Here, 12 crystals that contain zinc are candidates. One of them should have an effective electron mass of 0.20 mₑ, within 0.01 mₑ. The candidates are calculated one by one with r2SCAN, using VASP.

Values of minimum direct gap from earlier calculations are available for all candidates. They are shown here.

```
candidate,structure,minimum direct gap (eV)
Mg4ZnCdO6,Pm,3.17
Zn3HgTe2Se2,Pm,0.67
Zn2CdTe2Se,Cm,1.23
SrZn2N2,P-3m1,0.94
MgSc4ZnSe8,F-43m,0.96
Zn2Cd3Te5,R3m,1.19
Zn2CdHgTe4,Cm,0.81
ZnS,R3m,2.75
MgZn2CdS4,Amm2,2.42
ZnWPb2O6,Fm-3m,3.18
HfZn2SnO6,R3,3.38
Mg3Zn3Te5Se,P3m1,1.45
```

Earlier results for crystals that contain zinc show that those with a larger minimum direct gap mostly have a larger effective electron mass. This is used to guide the choice.

A first calculation is made for Mg4ZnCdO6. It gives 0.31 mₑ. This is too high. So a crystal with a smaller minimum direct gap is taken next: MgZn2CdS4, with 2.42 eV. It gives 0.20 mₑ. This crystal is accordingly the one looked for, and no further crystals are examined.